Our question is simple to state: what biaxial strain in the (001) plane brings the maximum zone-centre phonon frequency without LO shift of TaV2 (cubic Laves) to 354 cm⁻¹, to within 1 cm⁻¹? Calculations with PBE in the unnamed plane-wave code will tell us. Runs are available at 0, +1.2, +2.4 and +3.6 % and at no other settings.

We start at 0 % and get 358 cm⁻¹.
The value from the first run, made at the end of the range, is too high. The remaining settings all lie on one side, so +1.2 % comes next. It yields 354 cm⁻¹.
This lies within the tolerance, so we are done.